To find, among 8 boron interstitials in crystals that contain nitrogen, the one with a defect formation energy of 0.7 eV, within 0.1 eV, I calculated the candidates one by one using PBEsol in VASP 6.6.1. From earlier calculations, the maximum shift of a host atom of each candidate is already known, as the table below shows.

| candidate | crystal structure | defect | max. shift of a host atom (Å) |
|---|---|---|---|
| HfTiN2 | P-6m2 | B interstitial, cell of 37 atoms | 0.577 |
| Zr3CN2 | P-3m1 | B interstitial, cell of 25 atoms | 0.459 |
| WN | WC type | B interstitial, cell of 37 atoms | 0.783 |
| Ba3NaN | P6_3/mmc | B interstitial, cell of 31 atoms | 1.130 |
| W2MoN3 | R32 | B interstitial, cell of 25 atoms | 0.726 |
| TiTaCN | R3m | B interstitial, cell of 29 atoms | 0.568 |
| Nb2CN | R-3m | B interstitial, cell of 29 atoms | 0.633 |
| TaNbN2 | P-6m2 | B interstitial, cell of 37 atoms | 0.076 |

In earlier results for boron interstitials in crystals that contain nitrogen, the ones with a larger maximum shift of a host atom mostly have a lower defect formation energy, so I picked candidates with that in mind.

The search began with the B interstitial in W2MoN3, at 3.5 eV. That is too high, so next I took a crystal with a larger maximum shift of a host atom: the B interstitial in Ba3NaN, whose maximum shift of a host atom is 1.130 Å. It gave 0.8 eV. That matches 0.7 eV, so this crystal is the one the search was after.